**The band gap of crystals of two elements and how to select by it**

In this exercise we search among 10 crystals of two elements for one whose band gap is 3.318 eV within 0.200 eV. Each candidate is calculated in turn with r2SCAN+D4 in VASP 6.6.1. We start from structures that had already been relaxed with PBE. Each candidate is listed below together with its mean atomic mass, which is known beforehand.

\begin{tabular}{lr}
\hline
candidate & mean atomic mass (u) \\
\hline
Si3C (P3m1) & 24.1 \\
CdTe (P3\_221) & 120.0 \\
Si3N4 (P6\_3/m) & 20.0 \\
NaAg2 (cubic Laves) & 79.6 \\
KI (CsCl type) & 83.0 \\
CdSe (zinc blende) & 95.7 \\
AuSb2 (Pa-3) & 146.8 \\
SiO2 (P3\_221) & 20.0 \\
BaCu (CsCl type) & 100.4 \\
RbH (rock salt) & 43.2 \\
\hline
\end{tabular}

Earlier results for crystals of two elements show that mean atomic mass and band gap mostly move in opposite directions, so that a higher mean atomic mass tends to go with a smaller value of band gap. We use this to guide the choice among the candidates. The search opens with SiO2, whose band gap is 6.310 eV. Since the result is too high, we choose NaAg2, whose mean atomic mass of 79.6 u is higher. The calculation gives 0.000 eV. Joining the last two results by a straight line, we expect the target near a mean atomic mass of 48.3 u. The closest remaining candidate is RbH, at 43.2 u, which yields 3.332 eV. The result meets the condition, so this is the crystal sought, found after three runs.